**Locating the pressure at which Cu2Ag3AuSn2 (Amm2) attains a required density**

This section describes a search for the pressure at which the calculated density of Cu2Ag3AuSn2 (Amm2) equals 11.323 g/cm³ within 0.070 g/cm³. All runs used PBEsol as implemented in VASP. Runs are available at 0, 5, 10, 15 and 20 GPa and at no other settings.

We began at 0 GPa, which yields 10.863 g/cm³. Because pressure raises the density, a result that is too low points towards 10 GPa. The calculation at that setting gives 11.701 g/cm³. A linear estimate based on the last two points places the target near 5.5 GPa. We therefore ran at 5 GPa, the closest setting available, and obtained 11.318 g/cm³. As this falls within the tolerance, the search stops, having taken three runs in total.